Out of 12 crystals that contain gadolinium, which one has a volume per atom of 12.3 Å³ within 0.6 Å³? Candidates are calculated one at a time with PBE+U in VASP to answer this. The mean atomic mass is already known for every candidate and is listed below.

| candidate | structure | mean atomic mass (u) |
|---|---|---|
| Gd12Mn6Sn | Im-3 | 122.9 |
| Gd3Pd20P6 | Fm-3m | 96.1 |
| GdCoSi2Ge | Cmmm | 69.0 |
| LaGd2Ni4P4 | Immm | 73.8 |
| GdFe4Bi3O12 | Pm | 60.0 |
| GdCo2Ge | Pnma | 86.9 |
| Sr4GdGa9 | R-3m | 81.1 |
| GdYCo4B4 | P4/mmm | 52.5 |
| NdGdCd2Rh2 | Pnma | 122.0 |
| Gd5Al2Ga | I4/mcm | 113.7 |
| Gd5CdPd2 | I4/mcm | 138.9 |
| Gd3AlO6 | Cmc2_1 | 59.5 |

In earlier results for crystals that contain gadolinium, those with a higher mean atomic mass have mostly had a larger volume per atom as well, and this guides the choice here.

For the first candidate, Gd5CdPd2, the calculated volume per atom is 27.2 Å³.

Being too high, this calls for a candidate with a mean atomic mass that is lower. GdFe4Bi3O12, at 60.0 u, gives 12.2 Å³.

This crystal fits the requirement, so no further candidates need to be checked.